**Picking a crystal with a set minimum direct gap from crystals of three elements**

The aim is to find, among 13 crystals of three elements, a crystal with a minimum direct gap of 2.73 eV within 0.10 eV. Candidates are calculated one after another with PBE in VASP.

The table lists the formation energy of each candidate, taken from earlier calculations.

| candidate | structure | formation energy (eV/atom) |
|---|---|---|
| K4P3Br3 | Cm | -0.944 |
| SnPb6Se7 | I4/mmm | -0.549 |
| Na3PSe3 | P2_13 | -0.789 |
| ZrSnO4 | P2_1 | -2.265 |
| MgZnO2 | Ama2 | -2.035 |
| K2TiCl6 | Fm-3m | -1.817 |
| Zr5SiN8 | F-43m | -1.336 |
| Mg2SeS | Cm | -1.335 |
| YScO3 | R32 | -3.517 |
| Zr3HfO8 | C2/m | -3.447 |
| Si2Ge3C5 | Cm | 0.286 |
| Sc2CdO4 | spinel | -2.845 |
| ZnCdF4 | I4_1/a | -2.220 |

The choice here is guided by earlier results for crystals of three elements: a higher formation energy mostly comes with a smaller minimum direct gap.

First in line is Na3PSe3, with a calculated value of 2.19 eV. Too low. A lower formation energy should help, so Mg2SeS (-1.335 eV/atom) comes next and yields 2.77 eV. This crystal is the one that was looked for, and the search ends here.